**Screening crystals that contain silicon for a target transverse speed of sound**

The question is which of 12 crystals that contain silicon reaches a transverse speed of sound of 2.5 km/s within 0.1 km/s. Calculations with SevenNet-l3i5 in SevenNet address one candidate at a time.

Candidates and their known mean atomic mass:

```
candidate,mean atomic mass (u)
Si5Sn (Cmc2_1),43
CoNi2PtSi4 (Pm),60
BaCa4Si3 (P4/mmm),48
Ti3Co3Si2Ge (P-62m),50
Sc2ZrSiO7 (Cm),29
Cd2Si2SbAs3 (C2),78
Si9C (I-4m2),26
SiSn3C4 (P-43m),54
Na4SiGeO6 (Cm),24
Ru5Si4Ge (R-3m),69
Ni3RuSi4 (Pm),49
ScGaSi2O7 (C2),26
```

Guide for the choice: in earlier results on crystals that contain silicon, those with a higher mean atomic mass mostly had a lower transverse speed of sound.

1. The first candidate is ScGaSi2O7, with a transverse speed of sound of 4.2 km/s.
2. A candidate with a higher mean atomic mass should bring the value down. The next one is Ru5Si4Ge, whose mean atomic mass is 69 u, and it gives 2.5 km/s.

This is the crystal that was sought. The search ends.